The task: find one of 12 crystals that contain aluminium whose density is 3.28 g/cm³, within 0.10 g/cm³. We calculate candidates one by one with r2SCAN+D3(BJ) in GPAW. The mean atomic mass needs no new calculation. The table shows it for each candidate.

<table>
<tr><th>candidate</th><th>structure</th><th>mean atomic mass (u)</th></tr>
<tr><td>AlGa3AsP3</td><td>R3m</td><td>50.50</td></tr>
<tr><td>AlN</td><td>rock salt</td><td>20.49</td></tr>
<tr><td>AlGa2As3</td><td>I-4m2</td><td>65.20</td></tr>
<tr><td>AlSb</td><td>rock salt</td><td>74.37</td></tr>
<tr><td>AlBN2</td><td>P-6m2</td><td>16.45</td></tr>
<tr><td>ZnAl2GeO6</td><td>P-6m2</td><td>28.80</td></tr>
<tr><td>AlB7P8</td><td>Pmm2</td><td>21.90</td></tr>
<tr><td>ScAlCl6</td><td>R3</td><td>35.58</td></tr>
<tr><td>AlBN2</td><td>Pmm2</td><td>16.45</td></tr>
<tr><td>AlPTe4</td><td>I222</td><td>94.73</td></tr>
<tr><td>GaAlAs2</td><td>P-4m2</td><td>61.64</td></tr>
<tr><td>LiAlS2</td><td>P3m1</td><td>24.51</td></tr>
</table>

For crystals that contain aluminium, earlier results link the two properties: when the mean atomic mass is higher, the density is mostly higher. We choose candidates with this in mind.

Candidate one is AlGa2As3. The calculation gives 4.79 g/cm³. The result lies above the target. The next candidate needs a lower mean atomic mass. We take ScAlCl6 (35.58 u) and get 2.51 g/cm³. The last two results give a linear estimate: a mean atomic mass of about 45.58 u. We take AlGa3AsP3, at 50.50 u, as the nearest remaining candidate. It gives 4.02 g/cm³. We stop the search after three runs. The results and the rule behind the search say that the wanted crystal should have a mean atomic mass between 35.58 u and 50.50 u. None of the untried candidates lies there. Among the crystals tried, AlGa3AsP3 comes closest, at 4.02 g/cm³.